For SrHgPBr (Pmm2), the strain along [001] under uniaxial stress is sought at which the uniaxial stress comes to -0.258 GPa within 0.050 GPa. The runs use PBE in VASP 6.6.1. Calculations are available only at the following settings: -2, -1, +1 and +2 %.

The first run, at +2 %, gives 0.522 GPa. The result is too high, and because more stretching needs more tensile stress, the next setting is +1 %. It yields 0.262 GPa. By a linear estimate, the target lies at about -1.0 %. The next run uses the nearest available setting, -1 %, and gives -0.286 GPa. With -0.286 GPa at -1 %, the target of -0.258 GPa is met after three runs.